The formation energy of crystals of three elements and the search for a target value

The aim is to find which of 12 crystals of three elements has a formation energy of -2.09 eV/atom, within 0.08 eV/atom. The formation energy is calculated for one candidate at a time with PBE+U in VASP.

Earlier calculations provide the volume per atom of each candidate, as listed below.

| candidate | volume per atom (Å³) |
|---|---|
| Na8CrO6 (P6_3cm) | 14.9 |
| NdEuC5 (C2/c) | 15.0 |
| Eu3Al2Ni6 (Im-3m) | 17.2 |
| EuCo8P5 (Pmmn) | 12.3 |
| Gd5Re2C7 (Cmmm) | 14.8 |
| Eu2NbC2 (P4_2/mnm) | 19.8 |
| GdAl3Pd (Cmmm) | 20.4 |
| Mn5Re2O12 (C2/m) | 12.2 |
| FeAg5F8 (R-3m) | 17.3 |
| Na7Cr5O12 (C2/m) | 10.9 |
| Eu2CoC4 (Ibam) | 15.5 |
| Eu2Ag8As (Amm2) | 22.5 |

Among crystals of three elements, a larger volume per atom has mostly come with a higher formation energy in earlier results. The search used this to decide which candidate to try.

1. The first calculation, for Eu3Al2Ni6, gives -0.26 eV/atom.
2. Because this is too high, we move to a smaller volume per atom and calculate Na7Cr5O12, whose volume per atom is 10.9 Å³. This gives -2.12 eV/atom.

This crystal meets the target within the tolerance, which ended the search after two runs.